Using GPAW with PBE0@PBE, we searched for the thickness of a film with (001) faces that brought the band gap of WPbO4 (I4_1/a) to 5.052 eV, within a tolerance of 0.007 eV. All calculations used structures previously relaxed with PBEsol. Only the settings 6, 9, 11.9 and 14.9 Å were available for the calculations.

The search began at 9 Å, which gave 5.081 eV. With the value above the target and only one run available, the direction was unknown. A second run at 11.9 Å gave 5.072 eV. Since the last change was in the correct direction but too small, we continued to 14.9 Å and obtained 5.054 eV. The result was accordingly accepted as matching the target of 5.052 eV, and the search was stopped.